The question is at which share of La replaced by Pb the Grüneisen parameter of LaS (rock salt) reaches 2.153, within 0.070. This is answered by calculations with PBEsol in VASP. The available settings are limited to 0, 25, 50, 75 and 100 %.

At 100 %, a value of 2.311 is obtained. The first run was made at an extreme of the available settings, and its result was too high. Only settings on one side therefore remain, so 50 % was tried next. This gave 1.935.

From a straight line through the two most recent results, the target should be met near 79 %. The run was made at 75 %, the nearest possible setting, giving 1.969. No available setting reaches the target of 2.153 within tolerance. It is bracketed by the neighbouring settings 75 % and 100 %, of which 100 % is closer, with 2.311. From a straight line between the two results, the target would be met at about 88 %.